# Which pressure gives Ga3Sb2P (P3m1) the wanted mean nearest-neighbour distance

The mean nearest-neighbour distance of Ga3Sb2P (P3m1) is to be brought to 2.513 Å (tolerance 0.003 Å) by varying the pressure. Each run uses PBE+rVV10L in VASP. Only the following settings are open for runs: 0, 1.5, 3 and 4.5 GPa.

First run at 0 GPa: 2.534 Å. The value is too high. Pressure usually brings the atoms closer together, so the search moves to 3 GPa, which gives 2.497 Å. A straight line through the last two runs reaches the target at about 1.7 GPa. Nearest available setting 1.5 GPa: 2.514 Å. The run at 1.5 GPa gives 2.514 Å, which meets the target. Runs made: three runs.